**Finding the biaxial strain in the (100) plane that gives TiO2 (Pbcn) a chosen mean nearest-neighbour distance**

Which biaxial strain in the (100) plane gives TiO2 (Pbcn) a mean nearest-neighbour distance of 1.8618 Å? A deviation of up to 0.0005 Å is accepted. The mean nearest-neighbour distance is calculated with PET-MAD-S 1.6 in UPET. Only -2, -1, 0, +1 and +2 % are open to calculation.

Start at +2 %. This gives 1.8713 Å. Current value: too high. Because stretching a crystal usually moves its atoms apart, we move to +1 %. Result: 1.8695 Å. The value is still short of the target, though moving the right way. The next run, at 0 %, gives 1.8672 Å. A straight line through the last two results points to -2.3 %. The nearest setting we can use is -2 %. It gives 1.8620 Å. Close enough to the target of 1.8618 Å. The search ends after four runs.